The question here is which of 8 crystals that contain zinc has an effective hole mass of 1.2 mₑ, within 0.1 mₑ. We calculate the effective hole mass for one candidate at a time with AM05 in SIESTA.

For each candidate, the band gap is already known from earlier calculations:

| candidate | structure | band gap (eV) |
|---|---|---|
| MgZn3Te2SeS | Pm | 1.1 |
| Zn2CdS3 | P3m1 | 1.6 |
| Mg4ZnCdO6 | P-3m1 | 2.2 |
| ZnCd3TeSe3 | Amm2 | 0.7 |
| MgZn4O5 | I-4m2 | 1.2 |
| Mg2Zn5CdO8 | Pm | 0.9 |
| Zn3CdO4 | P-43m | 0.5 |
| ZnBe3SO3 | Pm | 1.7 |

Among crystals that contain zinc, a larger band gap has mostly gone together with a larger effective hole mass in earlier results, which helps guide the choice here.

1. Our first calculation is for ZnCd3TeSe3. The result is 0.2 mₑ.
2. The result is below the target, so we move to a larger band gap and try Mg4ZnCdO6, at 2.2 eV. It gives 1.2 mₑ.

This crystal meets the target of 1.2 mₑ within the tolerance, and the search ends.